At which share of Ga replaced by In does the band gap of GaP (wurtzite) reach 1.94 eV, within 0.04 eV? We answer this with HSE06@PBE calculations in GPAW. Geometries were taken from an earlier relaxation with PBE. We can only run the calculations at 0, 33.3, 50, 83.3 and 100 %.

First run: 0 %, giving 2.03 eV. The first run used an end setting and gave a value that was too high. Only settings on one side remain. The next is 33.3 %, which gives 1.92 eV. The result meets the tolerance. We stop here.